Which of 13 crystals that contain cadmium reaches a band gap of 4.540 eV, within 0.080 eV? We answer this with r2SCAN+D4 in VASP, calculating one candidate at a time. We take the crystal structures from relaxations carried out with r2SCAN. Each candidate comes with a known mean atomic mass, listed below.

```
candidate      structure  mean atomic mass (u)
GaCdCuO3            P3m1                 48.95
MgCd2HgS4          I-42m                 72.24
MgCdS2O8            Amm2                 27.40
MgCd6Hg5Te6S6       P31m                110.82
MgCdTeS             P3m1                 74.09
CdS            rock salt                 72.23
CdHgAs4             F222                102.11
Mg2ZnCdO4             Pm                 36.30
Mg3Zn4CdO8            Pm                 35.93
ZnCdO2          I4_1/amd                 52.45
Cd3TeSe2          P6_3mc                103.80
MgZnCd2O4           Amm2                 47.31
ZnCd3Se4            P2_1                 89.81
```

In earlier results, crystals that contain cadmium whose mean atomic mass is higher mostly show a band gap that is smaller. The choice of candidates relies on this.

MgCdTeS comes first and gives a band gap of 1.041 eV. Too low, so we choose MgCdS2O8, whose mean atomic mass is lower at 27.40 u. Its result is 4.586 eV. That matches the target of 4.540 eV within the tolerance, and the search ends after two runs.